Among 9 lanthanum-doped crystals, one with a change in volume per atom of 1.26 % within 0.30 % is sought. PBEsol calculations in Quantum ESPRESSO treat one candidate at a time.

Earlier calculations give the distance to the site's neighbours of each candidate, listed below.

```
candidate,crystal structure,defect,mean distance to neighbours (Å)
ZrVF6,Fm-3m,"La-doped, cell of 32 atoms",2.243
Mg2Zn5O7,R3m,"La-doped, cell of 42 atoms",2.257
Ba4Nb2O9,P6_3/m,"La-doped, cell of 30 atoms",2.365
Ba2ZrSnO6,P4/mmm,"La-doped, cell of 40 atoms",2.258
BaCu2S2,I4/mmm,"La-doped, cell of 25 atoms",3.123
Ba2SiTe4,P2_1/m,"La-doped, cell of 28 atoms",3.334
SrF2,I4/mmm,"La-doped, −2.25% biaxial strain in the (001) plane, cell of 24 atoms",2.457
BaAlBO3F2,P-62c,"La-doped, cell of 48 atoms",2.807
Na3CaYSe4,P-43m,"La-doped, cell of 36 atoms",2.913
```

Earlier results for lanthanum-doped crystals show that those with a larger distance to the site's neighbours mostly have a smaller change in volume per atom. This trend guides the choice of candidates, and it applies only to lanthanum-doped crystals.

A first calculation for La-doped BaCu2S2 yields −2.59 %. The next candidate, La-doped SrF2, has a smaller distance to the site's neighbours of 2.457 Å and gives 1.42 %. The value lies within the tolerance, so this crystal is the answer to the search.